The aim is to find which of 9 films that contain gallium has an ionisation energy of 6.594 eV, within 0.050 eV. The ionisation energy is calculated for one candidate at a time with vdW-DF2 in SIESTA. Before the calculations, the structures were relaxed using PBEsol. From earlier calculations, the band gap of each candidate is known. The values are given in the following table.

```
candidate          crystal structure    film  band gap (eV)
Ga2O3(100)                      C2/m   6.0 Å          2.125
InGaZnO4(11-20)                  R3m   6.6 Å          1.650
Al2Ga2InP5(11-20)                R3m   7.8 Å          1.497
GaInN2(11-20)                   P3m1  10.1 Å          0.759
AlGaInN3(11-20)                 P3m1   8.1 Å          0.973
GaInSbAs(11-20)                  R3m  10.8 Å          0.508
GaN(10-10)                  wurtzite  11.0 Å          1.619
GaInP2(110)                    I-42d   8.0 Å          1.377
GaAgSe2(110)                   I-42d   8.4 Å          1.423
```

For films that contain gallium, earlier results indicate that the ionisation energy is mostly higher when the band gap is larger. This rule guided the next choice. The search begins with AlGaInN3(11-20), which gives 5.508 eV. The result is too low, so a crystal with a larger band gap is chosen next: InGaZnO4(11-20), with 1.650 eV. It gives 6.627 eV. This is the crystal being searched for, and the search ends after two runs.